## Selecting from films with (0001) faces by surface energy

We search 15 films with (0001) faces for a surface energy of 0.80 J/m², within 0.10 J/m², calculating one candidate at a time with PET-OMAD-S in UPET.

The following table gives the mean nearest-neighbour distance of every candidate, as found in earlier calculations.

```
candidate       crystal structure    film  mean nearest-neighbour distance (Å)
Cu(0001)                      hcp  12.5 Å                               2.5147
Pd(0001)                      hcp  13.9 Å                               2.7194
NaMo3Se3(0001)             P6_3/m  11.3 Å                               2.6396
Ru(0001)                      hcp  10.6 Å                               2.5728
Rb3Sb(0001)              P6_3/mmc  22.3 Å                               3.6645
Pb(0001)                      hcp  14.6 Å                               3.4107
Mg3Sn(0001)              P6_3/mmc   5.2 Å                               3.1111
NbMo2(0001)             CdI2 type  11.2 Å                               2.6319
HfCu2P2(0001)               P-3m1   6.1 Å                               2.2873
Li2AgP(0001)             P6_3/mmc   3.8 Å                               2.4792
BaPb3(0001)                  R-3m   5.7 Å                               3.3133
HgSn3(0001)              P6_3/mmc   8.2 Å                               3.1869
In2Se3(0001)                 R-3c  12.6 Å                               2.6980
Pt2Sn3(0001)             P6_3/mmc  13.0 Å                               2.7049
InAuSn(0001)                 R-3m  15.3 Å                               2.8429
```

Since earlier results for films with (0001) faces show that a larger mean nearest-neighbour distance mostly comes with a lower surface energy, we choose the next candidate with this in mind.

For the first candidate, Ru(0001), the calculation gives 2.77 J/m². That is too high, so the next candidate should have a larger mean nearest-neighbour distance: Pb(0001), with 3.4107 Å, which gives 0.32 J/m². On a straight line through the last two points, the target corresponds to a mean nearest-neighbour distance of about 3.2465 Å. We therefore take HgSn3(0001), whose mean nearest-neighbour distance of 3.1869 Å is the closest left, and obtain 0.32 J/m². As this falls short, the next choice is Mg3Sn(0001), whose mean nearest-neighbour distance of 3.1111 Å is smaller, and its result is 0.54 J/m². That is too low, so the next candidate should have a smaller mean nearest-neighbour distance: InAuSn(0001), with 2.8429 Å, which gives 0.47 J/m². Contrary to the rule of thumb, InAuSn(0001) takes us further from the target. The mean nearest-neighbour distance evidently does not decide everything, and we go on from here. Since the result is below the target, we turn to a crystal with a smaller mean nearest-neighbour distance, namely Pt2Sn3(0001) (2.7049 Å). It gives 0.84 J/m². We have therefore found the crystal in question and can stop here.